Calculations with r2SCAN in VASP are used to find out which strain along [010] under uniaxial stress brings the transverse strain of Y2TaNbO8 (C2) to -0.274 %, to within 0.060 %. No settings other than -3, -1.5, +1.5 and +3 % can be used in the calculations.

The first run, at -3 %, gives 0.630 %. At this stage the value is too high. Since a crystal that is stretched in one direction usually shrinks across it, the search moved to +1.5 %, and the calculation there gave -0.312 %. This is within the tolerance of the target, so the search ends here.